At which share of In replaced by Ga does the mean nearest-neighbour distance of InP (zinc blende) come to 2.3498 Å, within a tolerance of 0.0100 Å? This is established through calculations with PBEsol using VASP. The set of permitted settings comprises 0, 25, 50, 75 and 100 % and nothing beyond these.

At 0 %, the first run produces a value of 2.5456 Å. The search began at the edge of the range of settings, where the computed value proved too high. All remaining candidates lie on a single side, and among them 50 % is examined next, with a result of 2.4165 Å.

A linear estimate based on the last two results places the target near 76 %. The run is therefore made at 75 %, the closest available setting, and yields 2.3870 Å. The last step went in the right direction but not far enough. The next run is therefore made at 100 %, further along, and gives 2.3536 Å. With this result the target of 2.3498 Å is met within the tolerance, and the search is complete.